Using ABINIT with PBE, we search for the biaxial strain in the (001) plane at which the volume per atom of AlGa2P3 (I-4m2) equals 20.525 Å³ to within 0.030 Å³. For this question, results are available only for -2.4, -1.6, -0.8 and 0 %.

We begin at -2.4 %, which gives 20.334 Å³.

We know that stretching a crystal usually gives it more volume. With the current value too low, this points to -1.6 % as the next setting, and the run there gives 20.528 Å³. This is within the tolerance, so the search ends here.